Aim: find the shear strain between [110] and [001] at which CaO (rock salt) has a band gap of 3.46 eV, within 0.01 eV. Method: PBEsol, run in SIESTA. Calculations are limited to 0, +1.5, +3 and +4.5 %.

First run at 0 %: the result is 3.52 eV. The first run used the setting at one end of the range, and its value was too high. Only settings on one side remain, so +1.5 % is next. It gives 3.49 eV. Drawing a straight line through the last two results puts the target near +3.0 %. At +3 %, the nearest available, the value is 3.46 eV. This is close enough, and the search ends.

Each run is listed below in the order it was done.

\begin{tabular}{lr}
\hline
strain (\%) & band gap (eV) \\
\hline
0 & 3.52 \\
1.5 & 3.49 \\
3 & 3.46 \\
\hline
\end{tabular}